Mean nearest-neighbour distance of ZrMoS4 (single layer) as a function of biaxial strain in its plane

The task: find the biaxial strain in its plane at which the mean nearest-neighbour distance of ZrMoS4 (single layer) comes to 2.487 Å, within 0.001 Å. The runs use PBE in Quantum ESPRESSO. For this search, the available settings are 0, +1.2, +2.4 and +3.6 %. Values in between cannot be calculated.

The first run, at 0 %, gives 2.461 Å. Our value is too low. Because stretching a crystal usually moves its atoms apart, the search moves toward +2.4 %. That run gives 2.478 Å.

A straight line through the last two runs reaches the target near +3.7 %. The closest available setting is +3.6 %. It gives 2.487 Å. The result matches 2.487 Å within the tolerance. We stop here.